## Which of the films that contain oxygen has the wanted electron affinity

We seek, among 12 films that contain oxygen, a crystal with an electron affinity of 4.6 eV. A deviation of 0.1 eV is accepted. Each candidate is calculated separately with vdW-DF-C09, using SIESTA. Each structure had first been relaxed with a different method, PBEsol.

The table below gives the band gap of each candidate, taken from earlier calculations.

\begin{tabular}{lrrr}
\hline
candidate & crystal structure & film & band gap (eV) \\
\hline
Bi4PClO4(010) & C2/m & 3.8 Å & 0.885 \\
Ba2SnPbO6(100) & – & 9 Å, O at the surface & 0.333 \\
GaInO3(0001) & R-3 & 14.1 Å & 1.724 \\
Li3Al2GaO6(010) & C2/m & 8.5 Å & 3.413 \\
LiIO3(10-10) & P6\_3 & 4.7 Å & 4.315 \\
Cu2O(111) & Pn-3m & 4.9 Å & 0.836 \\
LiTaO3(11-20) & R3c & 5.1 Å & 3.881 \\
Mg2ZnO3(001) & C2/m & 5.7 Å & 2.169 \\
VSnO4(100) & Cmmm & 13.0 Å & 0.255 \\
SrHfO3(100) & I4/mcm & 11.4 Å & 4.009 \\
Li4TaAlO6(010) & Amm2 & 15.5 Å & 3.139 \\
V2CdO6(010) & C2/m & 5.3 Å & 2.126 \\
\hline
\end{tabular}

We draw on earlier results for films that contain oxygen. In these, a larger band gap usually comes with a smaller electron affinity. The search is guided accordingly. A first calculation, for Ba2SnPbO6(100), gives an electron affinity of 5.4 eV. Too high. We move to a larger band gap and select Cu2O(111), with 0.836 eV. There the value is 4.6 eV. With this result the target is met. The search ends here.